At which share of Te replaced by Se does the lattice parameter a of Ga2TeS (single layer) reach 3.848 Å, within 0.008 Å? MACE-MPA-0 calculations in MACE answer this. Calculations are available only at the following settings: 0, 33.3, 66.7 and 100 %.

At 0 %, the first run yields 3.905 Å. Because the first setting lay at the limit of the range and the value came out too high, only one side is left to search. The run at 66.7 % gives 3.789 Å. By a linear estimate, the target lies at about 33 %. The next run uses the nearest available setting, 33.3 %, and gives 3.844 Å. With this value inside the tolerance, the search is complete after three runs.